For Be (hcp), we look for the share of Be replaced by Ti that gives a volume per atom of 10.31 Å³, accepting a deviation of 0.50 Å³. The runs are done with VASP at the PBE level. Keep in mind that calculations are possible at 0, 25, 50, 75 and 100 % and at no other settings.

At 50 %, the first calculation gives 12.70 Å³. The value is above the target. A single run does not show the direction, so we try 75 % next and obtain 15.10 Å³. The last two runs, joined by a straight line, point to roughly 25 %. At 25 %, the nearest setting available, the result is 10.58 Å³. With 10.58 Å³ at 25 %, the target of 10.31 Å³ is reached. In total, three runs were needed.